This memo records a search for the pressure at which Y3Si6N11 (P4bm) has a mean nearest-neighbour distance of 1.801 Å, within 0.001 Å, using PBEsol in Quantum ESPRESSO. The set of permitted settings is 0, 3, 6, 9 and 12 GPa. Runs outside this set are not possible.

At 0 GPa, the first result is 1.813 Å.

The current value is too high. Since pressure usually brings the atoms closer together, the next run uses 3 GPa. It gives 1.806 Å.

By a linear estimate, the target lies at about 5.1 GPa. Running at the nearest available setting, 6 GPa, gives 1.801 Å.

This satisfies the tolerance, so no further runs are needed. Total: three runs.

The table below lists every run described above, in order of execution.

| pressure (GPa) | mean nearest-neighbour distance (Å) |
|---|---|
| 0 | 1.813 |
| 3 | 1.806 |
| 6 | 1.801 |